## A wanted volume per atom and where to find it among crystals that contain indium

We now ask which of 10 crystals that contain indium has a volume per atom of 12.148 Å³, within 0.700 Å³, calculating the volume per atom for one candidate at a time with CHGNet 0.3.0 in the chgnet package. The table below lists the mean atomic mass of every candidate, which is known in advance.

| candidate | mean atomic mass (u) |
|---|---|
| AlIn3N4 (R3m) | 53 |
| GaInSbAs (P3m1) | 95 |
| V2In2S3O3 (C2) | 48 |
| GaInP2 (R-3m) | 62 |
| LiIn2CuTe4 (I-4) | 101 |
| ScInN2 (P4/mmm) | 47 |
| NaY2Zn8In (Pmm2) | 70 |
| AlIn2SbP2 (Imm2) | 73 |
| Cs2RbInF6 (Fm-3m) | 58 |
| Mn2InBiO6 (R3) | 53 |

Earlier results for crystals that contain indium show that those with a higher mean atomic mass mostly have a larger volume per atom, and this guides our choice among the candidates.

Our first choice is V2In2S3O3, for which we obtain 17.747 Å³. Since the result is too high, ScInN2 comes next. Its mean atomic mass of 47 u is lower. The calculation gives 12.243 Å³. This crystal thus meets the target of 12.148 Å³ within the tolerance, and the search is complete after two runs.